At what share of Ge replaced by C does the transverse speed of sound of Si2GeSn (P31m) reach 3.6 km/s, to within 0.1 km/s? We answer this with calculations using PET-MAD-S 1.6 in UPET. Only the settings 0, 33.3, 66.7 and 100 % are open to calculation, so the search proceeds over this list alone.

The first run, at 100 %, gives 3.9 km/s.

The first run sat at the very edge of the available settings, and its value came out too high. That leaves only one direction in which to move, so the next run uses 66.7 %. The result is 3.6 km/s. That is close enough to 3.6 km/s to meet the tolerance, and the search is therefore finished.